This search looks for the biaxial strain in the (001) plane that brings the density of Nb3W4Mo (Cmm2) to 13.48 g/cm³. A deviation of up to 0.03 g/cm³ is accepted. All runs use PBE in VASP. Runs were possible only at the settings -2, -1, 0, +1 and +2 %.

A first calculation at 0 % returns 13.75 g/cm³. The result so far is too high. It is known that stretching a crystal usually lowers its density. The next run therefore uses +2 %. It gives 13.48 g/cm³. The tolerance is met, and the search stops after two runs.